This search addresses the number of layers at which MoSeS (P-3m1) attains a band gap of 0.85 eV (tolerance 0.05 eV), using Quantum ESPRESSO at the LDA level. The geometries used here were obtained from an earlier relaxation with PBE+D3(BJ). Runs could be performed at 1, 2, 3 and 4 layers only.

The search is started at 3 layers, where 0.65 eV is obtained. A value below the target is obtained, so a second point is required to establish the trend. At 1 layer, 1.68 eV results.

With the target enclosed by the results at 1 layer and 3 layers, the next calculation is made at 2 layers, between the two, and gives 0.83 eV. The tolerance is therefore satisfied, and the search was completed after three runs.